# A search over the number of layers for a wanted minimum direct gap of B4PN3 (R-3m)

The question here is which number of layers gives B4PN3 (R-3m) a minimum direct gap of 2.810 eV, to within 0.030 eV. Calculations with PBE+D3(BJ), run in GPAW, are used to answer it. The possible settings for a run are limited to 1, 2, 3 and 5 layers, so the answer has to be found among these values.

At 2 layers, the starting point, the calculation gives 3.114 eV.

The value is too high so far. To learn how it responds, the next run is at 3 layers, giving 2.918 eV.

The direction was right and the step too short, so 5 layers is tried next and yields 2.805 eV.

This value satisfies the tolerance, so the protocol stops at this point.

To close the protocol, the runs are listed below in the same order in which they were made.

```
layers,minimum direct gap (eV)
2,3.114
3,2.918
5,2.805
```